This search targets a mean nearest-neighbour distance of 2.452 Å, within 0.001 Å, for Ti2PdIrSi4 (Pm). The variable is the strain along [010] under uniaxial stress, and PET-OMat-S calculations in UPET supply each value. We restrict the runs to -1.5, -0.75, 0, +0.75 and +1.5 %, and no intermediate settings are computed.

At −0.75 %, the first calculation yields 2.456 Å.

The current result is too high, and stretching a crystal usually moves its atoms apart. The next run therefore uses −1.5 % and yields 2.452 Å.

The value now falls within the tolerance, which ends the search after two runs.